## Matching a required volume per atom among crystals of space group P-62m

Which of 11 crystals of space group P-62m has a volume per atom of 15.7 Å³, within 0.3 Å³? The volume per atom is calculated with PBE in VASP, one candidate at a time. For each candidate, the mean atomic mass is already available:

<table>
<tr><th>candidate</th><th>mean atomic mass (u)</th></tr>
<tr><td>NbMnSi</td><td>58.64</td></tr>
<tr><td>Cs5NaSe3</td><td>102.72</td></tr>
<tr><td>V10Ga3Sn3</td><td>67.17</td></tr>
<tr><td>TiRuC</td><td>53.65</td></tr>
<tr><td>Na2OsO4</td><td>42.89</td></tr>
<tr><td>V7Cr3Si6</td><td>42.57</td></tr>
<tr><td>RuWSi</td><td>104.33</td></tr>
<tr><td>Mn4BAs2</td><td>54.34</td></tr>
<tr><td>CoMoSi</td><td>60.99</td></tr>
<tr><td>Ag6Si2B</td><td>79.36</td></tr>
<tr><td>Dy3In3Co2Pt</td><td>127.21</td></tr>
</table>

For crystals of space group P-62m, earlier results link a higher mean atomic mass to a larger volume per atom in most cases. The choice of the next candidate follows this trend. The search starts with Na2OsO4, which gives 12.4 Å³. Too low, so the search moves to a higher mean atomic mass. The choice is TiRuC, with 53.65 u, which gives 11.1 Å³. This goes against the rule of thumb: the value for TiRuC lies further from the target. Other factors besides the mean atomic mass play a part. Since the value lies below the target, V10Ga3Sn3 is chosen next for its higher mean atomic mass of 67.17 u. It yields 15.8 Å³. The result lies within the tolerance, so this crystal is the one sought. The search took three runs.